At which pressure does the lattice parameter a of P3N5 (Imm2) reach 2.58 Å, within 0.01 Å? PBEsol calculations in VASP answer this. The entries for this crystal cover 0, 4, 8 and 16 GPa and no other settings.

At 8 GPa, the starting point, the result is 2.60 Å.

The last result is too high. As pressure usually shortens the lattice parameters, the next candidate is 16 GPa, whose run gives 2.58 Å. The result lies within the tolerance, and the search stops here.